## Identifying, among films that contain oxygen, a crystal of given electron affinity

The aim is to identify, among 12 films that contain oxygen, a crystal whose electron affinity is 4.54 eV within 0.20 eV. Candidates are calculated sequentially with PBEsol+D3, using GPAW 26.7.0. Geometries were taken from a prior relaxation with PBE. The candidates and their band gap, known from earlier calculations, are as follows.

| candidate | crystal structure | film | band gap (eV) |
|---|---|---|---|
| GeSnO4(110) | I4_1md | 9.4 Å | 1.5 |
| Al2O3(0001) | R-3c | 8.7 Å | 4.7 |
| Li2O(311) | antifluorite | 12.6 Å | 2.7 |
| GeO2(001) | Pa-3 | 4.8 Å | 1.2 |
| SiGeO4(001) | P2_1/c | 7.1 Å | 2.9 |
| ZnSnO3(001) | C2/m | 18.0 Å | 1.1 |
| LiAlO2(001) | P4_12_12 | 9.4 Å | 3.8 |
| LiO(11-20) | P6_3/mmc | 7.9 Å | 1.8 |
| SiO2(110) | C222_1 | 13.2 Å | 1.6 |
| SnSiO4(010) | Cmmm | 13.0 Å | 1.4 |
| LiBO2(110) | I-42d | 4.5 Å | 5.3 |
| InCuO2(11-20) | R-3m | 10.1 Å | 0.2 |

Within films that contain oxygen, earlier results associate a larger band gap mostly with a smaller electron affinity, which guides the choice.

ZnSnO3(001) is calculated first. Its electron affinity is 6.48 eV. With the value too high, the next choice is SiGeO4(001), whose band gap of 2.9 eV is larger. The calculation gives 4.08 eV. From the last two results, a linear estimate locates the target at a band gap of about 2.6 eV. Li2O(311), at 2.7 eV, is the closest candidate left and gives 1.49 eV. The result for Li2O(311) moved away from the target, contrary to the rule of thumb, so the band gap alone does not determine the outcome. The search continues. Since the value falls short of the target, the search moves to a smaller band gap and takes SnSiO4(010) (1.4 eV). Its result is 5.96 eV. Joining the two latest results by a straight line gives a band gap of roughly 1.8 eV for the target. Among those left, LiO(11-20), with 1.8 eV, lies nearest. Its result is 2.69 eV. A linear estimate from the last two results puts the target near a band gap of 1.6 eV. The nearest remaining candidate is SiO2(110) (1.6 eV), which yields 4.53 eV. The value is within the tolerance of the target, so this is the crystal that was looked for, and six runs were needed.